The question is which of 12 crystals that contain lithium has a band gap of 2.6 eV, to within 0.1 eV. The band gap is calculated for one candidate at a time with SIESTA 5.4.2 at the optB88-vdW level. The table below lists the formation energy of each candidate, taken from calculations carried out previously.

```
candidate            formation energy (eV/atom)
LiYH2F2 (R3m)                             -2.20
Li2TaNbO6 (C2)                            -2.87
LiBiCl4 (C2/m)                            -1.65
LiGaO2 (P4_12_12)                         -2.20
NaLiTaNbO6 (C2)                           -2.85
LiMgAgSn (F-43m)                          -0.25
Li8SO3 (Pm-3m)                            -1.83
NaLiAl2Se4 (C222_1)                       -1.16
LiScO2 (P4_12_12)                         -3.20
Li8S3O (Pm-3m)                            -1.60
Na2Li (I4/mcm)                             0.05
LiMgBi (P4/nmm)                           -0.42
```

Earlier results for crystals that contain lithium show that those with a higher formation energy mostly have a smaller band gap, and this guides the choice of candidate.

For Li8SO3, the first crystal calculated, the band gap is 3.4 eV. As the result exceeds the target, the next candidate should have a higher formation energy. NaLiAl2Se4, with -1.16 eV/atom, yields 2.5 eV. This is the crystal that was looked for, and no further candidates need be examined.